Which share of Cl replaced by Br gives MgCl2 (single layer) a lattice parameter b of 6.442 Å? We accept results within 0.020 Å. The calculations use VASP with rSCAN. We can only run the calculation at 0, 25, 75 and 100 %. No other settings are available.

The first run, at 100 %, gives 6.558 Å.

We started at an extreme setting. The value there is too high. This leaves settings on one side only. Next comes 25 %, with a result of 6.282 Å.

Fit a straight line to the last two points. It predicts the target at about 68 %. So we try 75 %, which gives 6.454 Å.

That is within the tolerance, so the search stops here.